**The ionisation energy of films with (100) faces: looking for a match**

Here, 8 films with (100) faces are candidates for an ionisation energy of 5.29 eV, with a tolerance of 0.10 eV. Their ionisation energies are calculated singly with HSE03, run in VASP, until one fits. The geometries were not optimised in these calculations but taken from an earlier relaxation with PBEsol. The following table gives the band gap for every candidate, taken from earlier calculations.

\begin{tabular}{lrrr}
\hline
candidate & crystal structure & film & band gap (eV) \\
\hline
SnSiO4(100) & P-42\_1m & 8.9 Å & 3.44 \\
Ga3As2P(100) & Imm2 & 5.9 Å & 0.66 \\
Al6SbAs2P3(100) & C2 & 12.0 Å & 1.32 \\
PbTe(100) & NiAs type & 8.9 Å & 0.84 \\
In3As2N(100) & Imm2 & 6.0 Å & 1.18 \\
Ag2Se(100) & P2\_12\_12\_1 & 9.0 Å & 1.76 \\
Al2GaSb2As(100) & Imm2 & 6.4 Å & 0.47 \\
GeO2(100) & rutile & 6.6 Å & 3.76 \\
\hline
\end{tabular}

Previous results for films with (100) faces reveal that the band gap and the ionisation energy tend to rise together, those with a larger band gap mostly having a higher ionisation energy. This helps to narrow the search.

Calculated first, GeO2(100) has an ionisation energy of 9.53 eV. The result exceeds the target, and the search turns to a smaller band gap. The choice is PbTe(100), at 0.84 eV, which yields 4.65 eV. A linear estimate from the last two results gives a band gap of about 1.22 eV. In3As2N(100) is nearest among those left. Its band gap is 1.18 eV, and it gives 5.38 eV. The result identifies this crystal as the one sought, which concludes the search.